## Screening crystals of space group I4_1/a for a wanted lattice parameter c

Which of 14 crystals of space group I4_1/a has a lattice parameter c of 10.534 Å, within 0.100 Å? To answer this, candidates are calculated one after another with PBE in CP2K 2026.2. For every candidate, the mean atomic mass is known beforehand, as shown below.

```
candidate  mean atomic mass (u)
ZrSnO4                    45.66
HfGeO4                    52.52
BaWO4                     64.19
MoPbO4                    61.19
BiVO4                     53.99
NiAu2O4                   73.80
BaTeO4                    54.82
ZrSiO4                    30.55
CaMoO4                    33.34
ZrHfSe4                   97.60
ZrTiO4                    33.85
TaBiO4                    75.65
CaSeO4                    30.51
HfSnSe4                  102.18
```

The next candidate was chosen using a trend from earlier results for crystals of space group I4_1/a: a higher mean atomic mass mostly goes with a larger lattice parameter c.

The first candidate is ZrHfSe4, and its lattice parameter c comes out as 13.609 Å. The result is above the target, so we choose a crystal with a lower mean atomic mass, namely ZrTiO4 (33.85 u). It gives 10.612 Å. The result matches the target of 10.534 Å within the tolerance, so this crystal is the one sought.